The aim of this series is to determine at which biaxial strain in the (0001) plane the strain normal to the plane of ZnBeO2 (P3m1) reaches 0.413 %, within 0.080 %. Calculations with PET-MAD-S 1.6 in UPET are used to answer this. The available settings are limited to -1.5, -0.75, +0.75 and +1.5 %, and calculations at intermediate values are not possible.

The initial run was made at +0.75 % and produced -0.427 %. It is established that a crystal that is stretched in a plane usually gets thinner across it. Given that the value so far is too low, the next setting to examine is -1.5 %, and its result is 0.808 %. On a straight-line estimate through the last two results, the target lies at about -0.78 %. The next run was therefore made at -0.75 %, the nearest possible setting, and gave 0.406 %. The tolerance is met, and the search is accordingly closed.